## Which of the crystals of two elements has the wanted effective hole mass

Among 10 crystals of two elements, I looked for one with an effective hole mass of 0.332 mₑ to within 0.050 mₑ, running PW91 in FLEUR MaX-R8.1 on one candidate after the other. All geometries come from an earlier relaxation with PBEsol.

The table lists the minimum direct gap for each candidate, as obtained in earlier calculations.

```
candidate           minimum direct gap (eV)
RbCl (rock salt)                      5.079
NaCl (rock salt)                      5.180
AlN (wurtzite)                        4.211
CuI (wurtzite)                        1.313
GaAs (zinc blende)                    0.432
SnC (P6_3mc)                          0.876
CdS (wurtzite)                        1.186
InP (zinc blende)                     0.626
CdTe (zinc blende)                    0.696
CsI (rock salt)                       4.066
```

In earlier results for crystals of two elements, the minimum direct gap and the effective hole mass mostly rise together. A larger minimum direct gap therefore points to a larger effective hole mass, and that guides the choice.

For GaAs, the first candidate, the result is 0.067 mₑ.

The result is below the target, so I moved to a crystal with a larger minimum direct gap, namely CuI at 1.313 eV. It gives 0.463 mₑ.

From the last two results, the linear estimate is a minimum direct gap of about 1.022 eV. Among those left, SnC is nearest with 0.876 eV. It gives 0.219 mₑ.

The straight line through the two most recent results crosses the target at a minimum direct gap of about 1.078 eV. CdS, at 1.186 eV, is the closest candidate left and gives 0.341 mₑ.

That is within the tolerance, so this crystal is the one being looked for.